# Locating a target minimum optical phonon frequency within crystals that contain gallium

Objective: identify which of 15 crystals that contain gallium has a minimum optical phonon frequency of 151.2 cm⁻¹, within 3.0 cm⁻¹. The minimum optical phonon frequency is calculated for one candidate at a time with PET-OMat-S in UPET. The bulk modulus of each candidate, known from earlier calculations, is listed below.

```json
[
  {"candidate": "Ga2BP3", "structure": "I-4m2", "bulk modulus (GPa)": 98.7},
  {"candidate": "Al3Ga3As4P2", "structure": "Cm", "bulk modulus (GPa)": 67.8},
  {"candidate": "Ga12Mo", "structure": "Im-3", "bulk modulus (GPa)": 9.4},
  {"candidate": "Ga2In2Te5S", "structure": "Cm", "bulk modulus (GPa)": 18.4},
  {"candidate": "Ga4InN5", "structure": "R-3m", "bulk modulus (GPa)": 188.8},
  {"candidate": "Cr3Ga2W3", "structure": "Pmm2", "bulk modulus (GPa)": 202.9},
  {"candidate": "GdGa2Fe", "structure": "Cmmm", "bulk modulus (GPa)": 72.7},
  {"candidate": "Sr2GaAsN4", "structure": "P4mm", "bulk modulus (GPa)": 104.4},
  {"candidate": "Ga3In2As5", "structure": "C2", "bulk modulus (GPa)": 54.1},
  {"candidate": "EuGa2Se2S2", "structure": "Pm", "bulk modulus (GPa)": 31.6},
  {"candidate": "AlGaIn3Sb5", "structure": "R3m", "bulk modulus (GPa)": 39.0},
  {"candidate": "Al3Ga2Sb4P", "structure": "R3m", "bulk modulus (GPa)": 51.6},
  {"candidate": "Ga5SbAs3P", "structure": "R3m", "bulk modulus (GPa)": 57.1},
  {"candidate": "Al3Ga3Bi2N4", "structure": "Cm", "bulk modulus (GPa)": 89.8},
  {"candidate": "GaB4PN4", "structure": "R3m", "bulk modulus (GPa)": 237.3}
]
```

In earlier results for crystals that contain gallium, crystals with a higher bulk modulus mostly also had a higher minimum optical phonon frequency, and this is used to direct the search.

For Al3Ga2Sb4P, the first crystal calculated, the minimum optical phonon frequency comes out as 37.1 cm⁻¹. To raise the result, GaB4PN4 is chosen, whose bulk modulus is higher (237.3 GPa). Its value is 150.0 cm⁻¹. This crystal is the one sought, and the search ends.